Our task is to find, among 11 films with (11-20) faces, a crystal whose surface energy is 0.36 J/m², within 0.03 J/m². We use PBE in the unnamed code and calculate one candidate after another.

Here is the mean nearest-neighbour distance for each candidate, as found in earlier calculations:

```
candidate,crystal structure,film,mean nearest-neighbour distance (Å)
CaSi2(11-20),R-3m,5.8 Å,2.5687
Na6BiSb(11-20),P-6m2,5.4 Å,3.1020
Li2TaSbO6(11-20),R-3,5.2 Å,1.9189
Cd4SeS3(11-20),P3m1,4.2 Å,2.4941
Al2Ga2InSb5(11-20),R3m,4.5 Å,2.6645
Ga5As2P3(11-20),R3m,7.9 Å,2.3817
Al4SbAsP2(11-20),R3m,10.1 Å,2.4132
CdPbTeS(11-20),R3m,6.4 Å,2.6931
Ag2F(11-20),CdI2 type,6.1 Å,2.4542
MgBe3O4(11-20),P3m1,4.3 Å,1.6234
HfTaNb2N4(11-20),P3m1,4.5 Å,2.0359
```

We can use a trend seen in earlier results for films with (11-20) faces. Those with a larger mean nearest-neighbour distance mostly have a lower surface energy, which tells us where to look.

We start with Ga5As2P3(11-20). Its surface energy comes out as 0.64 J/m². We are above the target, which points to a larger mean nearest-neighbour distance. The next candidate is CaSi2(11-20), with a mean nearest-neighbour distance of 2.5687 Å, and it gives 0.78 J/m². The result for CaSi2(11-20) moved away from the target, against the rule of thumb. So the mean nearest-neighbour distance does not decide everything here, and we carry on with the search. To bring the value down, we go to a crystal with a larger mean nearest-neighbour distance: CdPbTeS(11-20), at 2.6931 Å. This gives 0.13 J/m². Following a straight line through the two latest results, we want a mean nearest-neighbour distance near 2.6491 Å. Al2Ga2InSb5(11-20), with 2.6645 Å, is the closest one left. It gives 0.36 J/m². So this is the crystal we were looking for, and the search stops here after four runs.